Biaxial strain in the (0001) plane as a means of fixing the in-plane stress of TaW2MoS8 (P-6m2)

This experiment determines, with PBE+D3(BJ) in GPAW, the biaxial strain in the (0001) plane at which TaW2MoS8 (P-6m2) has an in-plane stress within 0.3 GPa of −1.5 GPa. The protocol allows calculations at -1, -0.5, +0.5 and +1 % and at no intermediate or further settings.

The first run is made at −1 % and gives −3.0 GPa.

The current result is too low. It is known that more stretching needs more tensile stress, so the search moves to −0.5 %, where the value is −1.5 GPa. This meets the target of −1.5 GPa within the tolerance, and the search stops here.